Our aim is an elastic constant C12 of 48 GPa for BaO (rock salt), within 1 GPa. The setting to vary is the pressure, and each run is a PBEsol calculation in Quantum ESPRESSO. Runs can be done at 0, 1.5, 3 and 6 GPa, but not at any setting in between or beyond.

Our starting point is 3 GPa, which gives 55 GPa.

We are above the target, and with only one run we cannot say which way to go. Trying 0 GPa gives 48 GPa. That falls close enough to 48 GPa, and the search is done.